# The electron affinity of films that contain chlorine and how to select by it

We want to find, among 13 films that contain chlorine, a crystal with an electron affinity of 1.314 eV, allowing 0.100 eV either way. The electron affinity is calculated one candidate after another with PBEsol in Quantum ESPRESSO.

The table below lists, for each candidate, the band gap obtained in earlier calculations.

| candidate | crystal structure | film | band gap (eV) |
|---|---|---|---|
| Mg3H2Cl4(100) | I4/mmm | 3.6 Å | 4.3 |
| LaClO(100) | P4/nmm | 4.1 Å | 4.7 |
| Cs2SnBrCl5(100) | I4mm | 3.7 Å | 2.8 |
| BaHCl(100) | P4/nmm | 10.9 Å | 3.3 |
| Li2HCl(10-10) | R-3m | 6.7 Å | 3.0 |
| Li5BrCl4(010) | Immm | 5.1 Å | 4.9 |
| Cs2GeCl6(111) | Fm-3m | 5.9 Å | 2.5 |
| Al2Ga2P3Cl3(100) | – | 10 Å, P at the surface | 1.3 |
| CuCl(10-10) | wurtzite | 6.4 Å | 1.3 |
| Ca2SbCl(11-20) | P3m1 | 6.9 Å | 1.0 |
| K4NaCl5(010) | Immm | 12.3 Å | 4.9 |
| NaAgCl2(001) | – | 11 Å, Na at the surface | 1.7 |
| MnZnCl2F2(100) | Cmmm | 13.6 Å | 0.9 |

For films that contain chlorine, earlier results indicate that band gap and electron affinity mostly run against each other. A larger band gap tends to mean a smaller value of electron affinity, and we let this steer the search. First we calculate Mg3H2Cl4(100) and obtain an electron affinity of 3.107 eV. This is too high, so we turn to a crystal with a larger band gap: K4NaCl5(010), whose band gap is 4.9 eV. It gives 1.298 eV. This is the crystal we were looking for, and it took two runs to find it.